## Finding the biaxial strain in the (0001) plane that gives BaRuO3 (P6_3/mmc) a desired density

At which biaxial strain in the (0001) plane does the density of BaRuO3 (P6_3/mmc) come to 6.91 g/cm³, within 0.02 g/cm³? We settle this by calculations with PET-OMAD-S in UPET. Calculations are available only at the following settings: -1.5, 0, +1.5 and +3 %.

Starting at 0 %, the result is 7.18 g/cm³. The value so far is too high. Since stretching a crystal usually lowers its density, the next setting to try is +1.5 %, which gives 7.04 g/cm³. From a linear estimate based on the last two runs, the target should be reached near +2.9 %. The closest setting we can use is +3 %, and it yields 6.90 g/cm³. Since this agrees with 6.91 g/cm³ within the tolerance, the search is complete after three runs.

Each run mentioned above appears in the table that follows, listed in the sequence in which it was made.

```json
[
  {"strain (%)": 0, "density (g/cm³)": 7.18},
  {"strain (%)": 1.5, "density (g/cm³)": 7.04},
  {"strain (%)": 3, "density (g/cm³)": 6.90}
]
```